The question addressed here is which of 15 crystals that contain lithium has a density of 10.1 g/cm³, within 0.2 g/cm³. The density is calculated for one candidate at a time with SCAN in VASP.

The following table lists the candidates together with their mean atomic mass, which is already known.

```
candidate	mean atomic mass (u)
LiMgSn (half-Heusler)	49.98
KLiSe (P4/nmm)	41.67
LiNbO3 (Cmcm)	29.57
LiInSn (half-Heusler)	80.16
Li2MgMnPd4 (R-3m)	64.85
LiInO2 (R-3m)	38.44
Li3Au (Fm-3m)	54.45
Li3Bi (Fm-3m)	57.45
LiScO2 (I4_1/amd)	20.97
Li3As (Cu3Au type)	23.94
LiVO3 (R-3)	21.18
Li2TlAu (F-43m)	103.81
Li2GaAu (F-43m)	70.14
KLiTaNbO6 (R3)	41.59
Li3Cd (Fm-3m)	33.31
```

Among crystals that contain lithium, previous calculations indicate that a higher mean atomic mass generally accompanies a higher density. The search is directed accordingly.

For Li3Bi, the first candidate, the density is found to be 5.1 g/cm³. Since the value falls short of the target, the search turns to a crystal with a higher mean atomic mass, namely Li2TlAu (103.81 u). The result is 10.0 g/cm³. Accordingly, this is the crystal sought, and no further candidates need to be examined.